The question is at which share of Cd replaced by Mg the longitudinal speed of sound of CdS (zinc blende) reaches 5.6 km/s, within 0.1 km/s. I answered it with calculations using PBEsol0 in VASP. Keep in mind that calculations could only be done for 0, 25, 50, 75 and 100 %.

The first run, at 0 %, gives 4.3 km/s. With the first run at the end of the range already too low, the search could only move one way. Running 50 % gave 5.0 km/s.

Based on a straight line through the previous two runs, about 93 % should do it. Running at 100 %, the nearest option, gives 6.5 km/s. Linearly, the last two runs point to about 70 %. I used 75 %, the nearest setting, and got 5.6 km/s. That is within tolerance of the target, so the search stops here.

For reference, this table lists every run from the steps above, in order.

| share replaced (%) | longitudinal speed of sound (km/s) |
|---|---|
| 0 | 4.3 |
| 50 | 5.0 |
| 100 | 6.5 |
| 75 | 5.6 |